Matching a target minimum direct gap within a set of crystals that contain arsenic

We search 9 crystals that contain arsenic for one with a minimum direct gap of 1.87 eV to within 0.05 eV, running HSEsol calculations in the unnamed plane-wave code one candidate at a time. The crystal structures were relaxed beforehand with PBE.

The candidates and their mean atomic mass, which is known in advance, are as follows.

```
candidate,mean atomic mass (u)
Ga4AsP3 (Amm2),55.8
AlGa4As5 (I-4m2),68.0
K2NaAlAs2 (Ibam),46.3
Al2Ga2AsP3 (R3m),45.2
Mg4Cu4AsP3 (P-43m),43.3
OsAsP (Pmn2_1),98.7
In4As3P (Cmm2),89.4
Y2TaAsO8 (Cm),46.8
Al2AsP (Cm),40.0
```

Earlier results for crystals that contain arsenic show that those with a higher mean atomic mass mostly have a smaller minimum direct gap. We use this to guide the choice.

Our first calculation is for OsAsP, and it gives a minimum direct gap of 1.70 eV. With the result below the target, the next choice is In4As3P, which has a lower mean atomic mass of 89.4 u. Its result is 0.27 eV. Against expectation, In4As3P ends up further from the target. The mean atomic mass is only part of the picture, and the search continues. We need to go up, so we try a lower mean atomic mass: Ga4AsP3 at 55.8 u, which gives 1.88 eV. That lies close enough to 1.87 eV, so this is the crystal the search was meant to find.